## The biaxial strain in the (001) plane at which Ge2Sb2Te5 (Cm) reaches a desired volume per atom

This search asks which biaxial strain in the (001) plane gives Ge2Sb2Te5 (Cm) a volume per atom of 32.15 Å³, to within 0.04 Å³. Each step is a CHGNet 0.3.0 calculation in the chgnet package. Only the settings 0, +1, +2 and +3 % are available for calculation.

We start at 0 % and obtain 31.31 Å³.

The value so far is too low. Since stretching a crystal usually gives it more volume, the next run moves to +2 %, which gives 31.88 Å³.

A linear estimate places the target around +2.9 %. We take the nearest setting, +3 %, and obtain 32.15 Å³.

That is within the tolerance, so the search stops here.